The aim is a maximum atomic spin moment of 2.916 μB for BiFeO3 (R3c), within 0.004 μB. The biaxial strain in the (0001) plane required is searched for with revTPSS in VASP 6.6.1. Structures relaxed previously with PBEsol were used for these calculations. No settings other than -1, -0.5, 0, +0.5 and +1 % were considered in the runs.

A first run at 0 % gives 2.934 μB.

The value is too high. Since one run does not show which way to go, a second run is made at +0.5 %, giving 2.955 μB.

Linear estimation from the last two results gives about -0.43 %. At -0.5 %, the nearest setting available, 2.917 μB is obtained.

This is within the tolerance, and the search is ended.

The table below gives every run in the order performed.

| strain (%) | max. spin moment of an atom (μB) |
|---|---|
| 0 | 2.934 |
| 0.5 | 2.955 |
| -0.5 | 2.917 |